### Locating a target minimum optical phonon frequency within crystals of space group R-3m

Target: minimum optical phonon frequency of 43.64 cm⁻¹, tolerance 6.00 cm⁻¹. Candidates: 12 crystals of space group R-3m. Method: r2SCAN+rVV10. Program: VASP. Calculations are made one candidate at a time.

Table: volume per atom of each candidate, taken from earlier calculations.

| candidate | volume per atom (Å³) |
|---|---|
| Bi2S3 | 26.145 |
| As | 21.940 |
| GaS | 21.587 |
| HfIN | 20.559 |
| NiCl2 | 19.519 |
| FeCl2 | 20.567 |
| Ca2N | 23.843 |
| NbS2 | 19.937 |
| NbO2 | 11.503 |
| NbSe2 | 22.620 |
| GeBi2Te4 | 32.679 |
| Sb2S3 | 24.305 |

The choice is guided by earlier results for crystals of space group R-3m: in these, the minimum optical phonon frequency is mostly lower where the volume per atom is larger.

1. Candidate 1: As. Calculated minimum optical phonon frequency: 195.17 cm⁻¹.
2. To lower the result, GeBi2Te4 is chosen, whose volume per atom is larger (32.679 Å³). Its value is 29.43 cm⁻¹.
3. Below target. Selecting a smaller volume per atom: Bi2S3, volume per atom 26.145 Å³, result 41.29 cm⁻¹.

With 41.29 cm⁻¹, Bi2S3 fulfils the condition, and the search ends after three runs.